Using PBE in VASP 6.6.1, candidates from 13 crystals that contain oxygen are calculated in turn to find a density of 4.90 g/cm³, within 0.20 g/cm³.

Known mean atomic mass of each candidate:

```
candidate  structure  mean atomic mass (u)
Ge4Sb2O       I4/mmm                  78.6
Sr3O2           R-3c                  59.0
Bi2Te2O        I-4m2                 137.8
MgBe2SO2        P4mm                  17.7
Na3LaO3         Imm2                  36.6
BiClO         P4/nmm                  86.8
SrO           P6/mmm                  51.8
Zn3O4         P6/mmm                  37.2
Sn7O16          P2/m                  47.3
CdBiO4        P6/mmm                  64.2
ZnBe2Te2O     P6/mmm                  59.1
Si2BO3          P4mm                  19.2
Mg3S2O        P4/mmm                  25.5
```

The choice follows earlier results for crystals that contain oxygen: those with a higher mean atomic mass mostly have a higher density as well. CdBiO4 is calculated first and gives 8.48 g/cm³. The value lies above the target. A lower mean atomic mass is called for, and MgBe2SO2, at 17.7 u, gives 2.50 g/cm³. A straight line through the last two results puts the target at a mean atomic mass of about 36.4 u. Of those left, Na3LaO3 comes nearest (36.6 u) and gives 3.49 g/cm³. A linear estimate from the last two results points to a mean atomic mass near 63.5 u. The closest remaining candidate is ZnBe2Te2O, at 59.1 u, which gives 3.75 g/cm³. Nothing found after four runs. Going by the results and the search rule, the mean atomic mass sought lies between 59.1 u and 64.2 u. No remaining candidate sits in that interval. The nearest result was that of ZnBe2Te2O, 3.75 g/cm³.